Which of the 13 crystals that contain calcium has a degree of spin polarisation near the Fermi level of 72.4 %, give or take 3.0 %? I checked one candidate at a time with PBEsol calculations in SIESTA 5.4.2.

For each candidate, the volume per atom is known from previous calculations:

| candidate | volume per atom (Å³) |
|---|---|
| Ca3VAs2C (P-6m2) | 21.69 |
| CaCoO2 (P4/mmm) | 11.22 |
| CaMn2CdBi4 (Pmm2) | 25.50 |
| SrCaMn2Bi4 (P4mm) | 27.29 |
| Ca2FeCl2O2 (I4/mmm) | 15.65 |
| SrCaCr2O5 (Pmmm) | 11.83 |
| CaNi5 (P6/mmm) | 13.12 |
| SrCaMn2O5 (Pmmm) | 11.85 |
| SrCaCo2O5 (Pmmm) | 11.60 |
| CaY2CrO6 (R-3) | 12.41 |
| CaRuSO2 (P4/mmm) | 14.55 |
| Ca2CoCl2O2 (I4/mmm) | 15.49 |
| Ca2NbFeO6 (P4/mmm) | 11.68 |

Earlier results for crystals that contain calcium show that those with a larger volume per atom mostly have a lower degree of spin polarisation near the Fermi level, so I used that to guide the choice. First up was SrCaMn2O5, with a result of 41.5 %. The value was below the target. Going to a smaller volume per atom meant CaCoO2, at 11.22 Å³, which gave 74.1 %. That puts it within the tolerance, so I stopped the search with this crystal.